This section determines, by LDA calculations in GPAW, the pressure for which the volume per atom of GaSb (zinc blende) is 27.6 Å³, within 0.1 Å³. No settings other than 0, 1, 2, 3 and 4 GPa are accessible to calculation.

Starting at 2 GPa, the calculation gives 26.8 Å³.

At this stage the result was too low. It is known that pressure lowers the volume per atom. Accordingly, the search moved to 0 GPa, where the calculated value was 27.6 Å³. This result lies within the tolerance, and the search ended.